Among 15 crystals that contain hafnium, a crystal with a band gap of 3.985 eV, within 0.200 eV, is sought. Candidates are calculated one after the other with rSCAN in Quantum ESPRESSO 7.5. The crystal structures had been relaxed with PBEsol before these calculations were made. Each candidate is listed below with its mean atomic mass, which was known beforehand.

| candidate | mean atomic mass (u) |
|---|---|
| Sr2HfTiO6 (Amm2) | 49.8 |
| HfN (rock salt) | 96.2 |
| HfSiO4 (I4_1/amd) | 45.1 |
| HfSi (Cmmm) | 103.3 |
| Y2Hf2O7 (Fd-3m) | 58.8 |
| ZrHfSi2O8 (Pm) | 37.8 |
| Sr2HfTiO6 (Fm-3m) | 49.8 |
| Ba2ZrHfO6 (I4/m) | 64.0 |
| Sr2ZrHfO6 (Amm2) | 54.1 |
| ZrHfSi2O8 (I-4m2) | 37.8 |
| K2HfF6 (C2/c) | 41.2 |
| HfCrMo2 (P2/m) | 105.6 |
| Hf2Ti5N7 (Immm) | 49.6 |
| Hf2Nb3C2N3 (C2/m) | 70.2 |
| ZrHfN2 (P-6m2) | 74.4 |

For crystals that contain hafnium, it is known from earlier results that a higher mean atomic mass mostly goes with a smaller band gap. Candidates are chosen with this in mind. A first calculation was made for K2HfF6, giving 6.883 eV. The last result lies above the target, which points to a crystal with a higher mean atomic mass. Ba2ZrHfO6, at 64.0 u, produces 3.839 eV. The result matches the target, 3.985 eV, and this crystal is accepted. The search is completed after two runs.